The search covers 10 films with (110) faces, with the goal of a work function of 4.67 eV within 0.03 eV. One candidate at a time is calculated with PBEsol, run in VASP. The table below gives the mean nearest-neighbour distance of each candidate, taken from earlier calculations.

| candidate | crystal structure | film | mean nearest-neighbour distance (Å) |
|---|---|---|---|
| NiRuGe2(110) | P4/mmm | 6.4 Å | 2.50 |
| Al4Cu3Pt2(110) | – | 12 Å, Pt at the surface | 2.44 |
| Rh(110) | fcc | 4.0 Å | 2.51 |
| FeCoNi2(110) | Pmmm | 4.0 Å | 2.37 |
| PtReTe2S2(110) | Imm2 | 10.2 Å | 2.42 |
| Sn(110) | – | 10 Å, Sn at the surface | 2.96 |
| Zn2Be5Al3B5(110) | – | 9 Å, Zn at the surface | 2.08 |
| Mn2Fe5Co3(110) | – | 10 Å, Mn at the surface | 2.41 |
| InRh(110) | CsCl type | 6.8 Å | 2.71 |
| CaHfZnIr(110) | F-43m | 7.0 Å | 2.73 |

Earlier results for films with (110) faces show that those with a larger mean nearest-neighbour distance mostly have a smaller work function. This trend guides the choice of the next candidate. Starting with Mn2Fe5Co3(110), we obtain 4.85 eV. Since the last result is too high, Rh(110) is chosen next for its larger mean nearest-neighbour distance of 2.51 Å. The calculation gives 4.52 eV. A straight line through the last two results puts the target at a mean nearest-neighbour distance of about 2.46 Å. Of the crystals left, Al4Cu3Pt2(110) comes nearest (2.44 Å), and it gives 4.88 eV. Joining the last two results with a straight line points to a mean nearest-neighbour distance of about 2.48 Å. Among those still untried, NiRuGe2(110) (2.50 Å) is nearest, and its result is 4.66 eV. The result falls within the tolerance, so this crystal is the one sought, found after four runs.